Searching among crystals that contain oxygen for a chosen refractive index

Among 11 crystals that contain oxygen, the aim is to find one with a refractive index of 2.8, within 0.1. The refractive index is calculated with PBE in the unnamed code, one candidate at a time.

For each candidate, earlier calculations provide the minimum direct gap. They are summarised below.

```
candidate,minimum direct gap (eV)
CaO (rock salt),4.0
TiO2 (I4_1/amd),2.4
YAlO3 (Pnma),5.7
TiO2 (P4_2/mnm),1.9
LaAgO2 (P6_3/mmc),2.9
HfO2 (fluorite),3.7
CaSb2O6 (P-31m),3.0
CaSO4 (F-43m),5.0
PbZrO3 (P4mm),2.7
HfSiO4 (I4_1/amd),5.6
Ba3MgNb2O9 (P-3m1),3.0
```

For crystals that contain oxygen, the refractive index has mostly decreased as the minimum direct gap increased in earlier results. The choice of the next candidate follows this pattern. The first candidate is TiO2 (I4_1/amd). Its refractive index comes out as 2.6. This result is too low. A crystal with a smaller minimum direct gap is taken next. This is TiO2 (P4_2/mnm), with a minimum direct gap of 1.9 eV, and it gives 2.8. This crystal meets the target of 2.8 within the tolerance. Two runs were needed in total.